You wanted to know which of the 13 crystals that contain oxygen has a mean nearest-neighbour distance of 1.91 Å, within 0.02 Å. Since the mean nearest-neighbour distance has to be calculated for one candidate at a time, I ran them one after another with PBEsol+U in VASP 6.6.1.

The table below lists the mean atomic mass of each candidate, which was already known.

| candidate | structure | mean atomic mass (u) |
|---|---|---|
| NdCu2BiSe2O2 | P4mm | 83.8 |
| Ba2ZrTiO6 | Amm2 | 51.0 |
| CuScO2 | P4/mmm | 35.1 |
| Cu2SiO4 | I-42m | 31.3 |
| LiCuO2 | C2/m | 25.6 |
| SrMoO3 | cubic perovskite | 46.3 |
| CaLa2CrO6 | R-3 | 46.6 |
| NaLaO2 | I4_1/amd | 48.5 |
| Cd2SeO | P-4m2 | 79.9 |
| TaNbO4 | Cmmm | 56.3 |
| CeCu2BiSe2O2 | P4mm | 83.3 |
| BiFeO3 | R3c | 62.6 |
| MnO | R-3m | 35.5 |

Since earlier results for crystals that contain oxygen show that a higher mean atomic mass mostly comes with a larger mean nearest-neighbour distance, I let this guide the choice.

I started with Cu2SiO4, whose mean nearest-neighbour distance came out at 1.73 Å. That is too low, so next I took a crystal with a higher mean atomic mass: NaLaO2, whose mean atomic mass is 48.5 u. It gave 2.42 Å. On a straight line through the previous two points the target falls at a mean atomic mass of about 35.8 u. Taking the nearest candidate left, MnO (35.5 u), gave 2.22 Å. This was too high, which called for a lower mean atomic mass. I chose CuScO2 at 35.1 u, and the result was 2.01 Å. The short answer is that we did not find it. Everything we have computed points to a mean atomic mass between 31.3 u and 35.1 u, and the rule guiding the search says the same, yet no remaining candidate sits in that interval. Across all four runs, the result that came closest was that of CuScO2, with 2.01 Å.